The aim is to find the share of As replaced by P at which GaAs (zinc blende) has a transverse speed of sound of 3.212 km/s, to within 0.040 km/s. Calculations were carried out with PBE+D3(BJ) in GPAW. Results can be obtained at 0, 25, 50, 75 and 100 %, but not at intermediate or further settings.

The search begins at 75 %, where the result is 3.315 km/s.

The value is too high. To establish which way to move, a further run is made at 50 %, with the result 3.131 km/s. The search ends without a setting that satisfies the tolerance. The target, 3.212 km/s, falls between the results for the adjacent settings 50 % and 75 %. Of these, 50 % comes closest, giving 3.131 km/s. Interpolating linearly, the target would be reached at approximately 61 %.